We seek the biaxial strain in the (0001) plane at which Co3Ni4Cu3 (P3m1) attains a volume per atom of 10.521 Å³, within 0.030 Å³, using r2SCAN calculations in the unnamed code. Calculations are, however, available only at -2, -1, 0, +1 and +2 %, so the answer must be drawn from these settings alone.

We begin at 0 %, which gives 10.834 Å³. -2 % is the setting taken next. The reasoning is straightforward: the value is at present too high, and stretching a crystal usually gives it more volume. At -2 % the calculation gives 10.527 Å³. This falls within the tolerance, and the search concludes after two runs.